I ran PBE in the unnamed plane-wave code to find the biaxial strain in the (100) plane at which SnSiO4 (Cmmm) reaches a mean nearest-neighbour distance of 1.8516 Å. The tolerance was 0.0007 Å. I can only run it at -1.6, -0.8, 0, +0.8 and +1.6 %.

The first run, at -1.6 %, gives 1.8465 Å.

Right now the value is too low. Since stretching a crystal usually moves its atoms apart, I moved to 0 %. The value there is 1.8534 Å.

Since the target falls between -1.6 % and 0 %, I tried -0.8 %. That gives 1.8499 Å.

The search ends without a match. The results for -0.8 % and 0 % bracket 1.8516 Å, and there is no setting between these two. Still, neither is close enough. I would report -0.8 %, which gives 1.8499 Å and is the closer of the two. A linear estimate puts the crossing at about -0.41 %.